AgGaS2 (I-42d), mean nearest-neighbour distance. Want 2.3445 Å, within 0.0020 Å. Will scan biaxial strain in the (110) plane. HSE06 calculations in the unnamed plane-wave code. We can compute at -3, -1.5, 0, +1.5 and +3 % and at no other settings.

Started at 0 %. Result: 2.3609 Å. -3 % is next, because stretching a crystal usually moves its atoms apart and the value so far is too high. It gives 2.3321 Å. A line through the last two points hits the target near -1.7 %. Closest option is -1.5 %. Got 2.3454 Å. This is within the tolerance of the target. The search ends.